### Finding the biaxial strain in the (010) plane that sets the band gap of AlGaInN3 (Cm)

Worked exercise: using PBE in VASP 6.6.1, determine the biaxial strain in the (010) plane for which the band gap of AlGaInN3 (Cm) equals 1.46 eV to within 0.03 eV. The calculations can be carried out only at the following settings: -2.4, -1.2, 0, +1.2 and +2.4 %.

The first run, at 0 %, gives 1.16 eV. This is too low, and a single run cannot tell us which way to go, so a second run is made at −2.4 %. It gives 1.46 eV. The value is now close enough to 1.46 eV, and no further runs are needed.